The task is to find, among 11 crystals of four elements, a crystal with a volume per atom of 11.4 Å³. The tolerance is 0.5 Å³. The calculations use optB88-vdW in CP2K, one candidate at a time. For every candidate, the mean atomic mass is known beforehand. The following table gives it.

\begin{tabular}{lr}
\hline
candidate & mean atomic mass (u) \\
\hline
Ta3Nb2Si2C3 (Imm2) & 82.1 \\
La6AlInN2 (Fm-3m) & 100.3 \\
Sr2NbSnO6 (P4/mmm) & 48.3 \\
TaMoTe2S2 (P3m1) & 99.4 \\
TiWMo2S8 (Pmm2) & 56.7 \\
Si3GeSn2C4 (R3m) & 44.2 \\
TiSiGeN4 (Cm) & 29.2 \\
TiWMo2Se8 (Pmm2) & 87.9 \\
CuBiSeCl2 (Cmcm) & 84.5 \\
Cd6TeSeS4 (Cm) & 84.1 \\
TiWTe2S2 (P-6m2) & 91.8 \\
\hline
\end{tabular}

We use a rule from earlier results for crystals of four elements. In these crystals, the volume per atom mostly rises with the mean atomic mass. So a higher mean atomic mass points to a larger volume per atom. The search begins with CuBiSeCl2, which gives 23.9 Å³. The value lies above the target. So the next candidate should have a lower mean atomic mass. We take TiSiGeN4, whose mean atomic mass is 29.2 u. The result is 10.1 Å³. This result is too low. A crystal with a higher mean atomic mass is tried next. That is Si3GeSn2C4, with a mean atomic mass of 44.2 u. It gives 15.2 Å³. This search did not find a suitable crystal. For the target of 11.4 Å³, the wanted mean atomic mass should lie between 29.2 u and 44.2 u. This range follows from the results so far and from the rule used in the search. No candidate still to be tried falls in it. The closest result in three runs was 10.1 Å³, found for TiSiGeN4.